At which strain along [100] under uniaxial stress does the density of ThFe2Si2 (I4/mmm) come to 8.468 g/cm³, to within 0.005 g/cm³? Calculations with PET-OMat-S in UPET are used to answer this. Calculations are available only at the following settings: -3.6, -2.4, -1.2 and 0 %.

At -1.2 %, the initial calculation yields 8.502 g/cm³.

So far the result is too high. It is known that stretching a crystal usually lowers its density. The search therefore moves to 0 %, which yields 8.466 g/cm³.

The result is within the tolerance, so no further run is needed. In total, two runs were made.